I looked for the strain along [0001] under uniaxial stress at which Al3Ag2 (P-3m1) has a volume per atom of 18.080 Å³, allowing 0.020 Å³ either way, using PBE in VASP. As it stands, we can compute results at -4.5, -3, -1.5 and 0 % and at no other settings.

The calculation at 0 %, the first of the series, gave 18.226 Å³. It is known that stretching a crystal usually gives it more volume. As the value was too high, the next run used −3 %, and the result was 17.931 Å³. A linear estimate based on the last two runs gives about −1.5 %, so I took the nearest available setting, −1.5 %. It gave 18.080 Å³. As this is within the tolerance, no further runs were needed. The search took three runs in total.

The following table summarises each run in turn, from first to last.

| strain (%) | volume per atom (Å³) |
|---|---|
| 0 | 18.226 |
| −3 | 17.931 |
| −1.5 | 18.080 |